### Search over the thickness of a film with (111) faces for a target surface energy of CdPt3 (Cu3Au type)

Using r2SCAN in VASP, we searched for the thickness of a film with (111) faces at which the surface energy of CdPt3 (Cu3Au type) came to 1.431 J/m², within 0.004 J/m². For this question, the available settings were 4.6, 6.9, 9.2 and 11.5 Å, and each run used one of these values.

The search began at 6.9 Å, with a result of 1.376 J/m². The value was below the target. Since one run could not show the direction, a second run was made at 9.2 Å, which gave 1.348 J/m². Since the last step went in the wrong direction, the next run was made on the other side, at 4.6 Å, and gave 1.430 J/m². This result was close enough to the target of 1.431 J/m², and the search was stopped after three runs.